Determination of the thickness of a film with (100) faces required for a target electron affinity in MgCd2Se3 (I-4m2)

The electron affinity of MgCd2Se3 (I-4m2) was calculated with VASP at the PBEsol level for several values of the thickness of a film with (100) faces, until a value of 3.98 eV was reached within 0.02 eV. Only the settings 4.3, 6.4, 8.6 and 10.7 Å could be sampled in the calculations.

A value of 3.77 eV resulted from the initial run at 4.3 Å. The first run was performed at an end of the range of settings and fell short of the target. The remaining candidates therefore lay on one side only, and the calculation was repeated with 6.4 Å, giving 3.98 eV. The deviation from the target of 3.98 eV is smaller than the tolerance, and the search was stopped at this point.